It is to be determined at which pressure the minimum direct gap of CaGeH2O4 (I-42d) reaches 4.787 eV, within 0.020 eV. This is answered by calculations with LDA in CP2K 2026.2. Calculations can be performed only at 0, 3, 6 and 9 GPa.

The initial setting is 0 GPa, for which the calculation gives 4.652 eV. Because the first run was placed at the end of the available range and its value was too low, the search is restricted to the settings on one side. The next run uses 6 GPa, and 4.893 eV is obtained. A straight line through the last two runs reaches the target at about 3.4 GPa. The nearest available setting, 3 GPa, is used next and gives 4.778 eV. With this result inside the tolerance, the search is complete after three runs.